# Finding the biaxial strain in the (100) plane that gives Ga2PN (Pm) a target strain normal to the plane

Which biaxial strain in the (100) plane brings the strain normal to the plane of Ga2PN (Pm) to −0.893 %, within 0.200 %? The answer is sought with MACE-MPA-0+D3(BJ) in MACE. Calculations are available only at the following settings: -2, -1, +1 and +2 %.

We start at −1 % and obtain 0.866 %. The value so far is too high. Since a crystal that is stretched in a plane usually gets thinner across it, the next run moves to +1 %, which gives −0.793 %. The search is complete, since the result now meets the target of −0.893 % within the tolerance. It used two runs.